The goal is a mean nearest-neighbour distance of 2.6885 Å for Rb2GeSe3 (C2/m), within 0.0006 Å. We look for the strain along [001] under uniaxial stress that gives it. The runs use PBEsol in GPAW. The catch is that runs exist for -2.4, -1.6, -0.8 and 0 % and for nothing in between.

The first run is at 0 %. It gives 2.6952 Å.
The value came out too high. What we know is that stretching a crystal usually moves its atoms apart. So -1.6 % is the sensible next step. It gives 2.6885 Å.
This meets the target 2.6885 Å within the tolerance. No more runs are needed.